To find a crystal with a density of 7.116 g/cm³ (tolerance 0.100 g/cm³) among 8 crystals of space group Pmm2 that contain oxygen, we calculated candidates individually with PET-OMAD-S in UPET 0.3.1. The table below lists the known mean atomic mass of each candidate.

| candidate | mean atomic mass (u) |
|---|---|
| KLaTi2O6 | 36.97 |
| Ba2VGaO6 | 49.13 |
| W3MoO12 | 52.47 |
| Hf3TiO8 | 59.28 |
| NaLiCo2O4 | 26.47 |
| ZrHf2NbO8 | 55.76 |
| Sr2HfTiO6 | 49.76 |
| Ta3SbO10 | 58.90 |

Earlier results for crystals of space group Pmm2 that contain oxygen show that those with a higher mean atomic mass mostly have a higher density, and this trend guided the choice of candidates.

We began with KLaTi2O6, whose density comes out as 5.112 g/cm³. Being too low, the value calls for a higher mean atomic mass. For W3MoO12, with 52.47 u, the result is 6.257 g/cm³. With the value below the target, we turned to Ta3SbO10, whose mean atomic mass is higher at 58.90 u, giving 7.088 g/cm³. This crystal is therefore the one sought, and the search ended after three runs.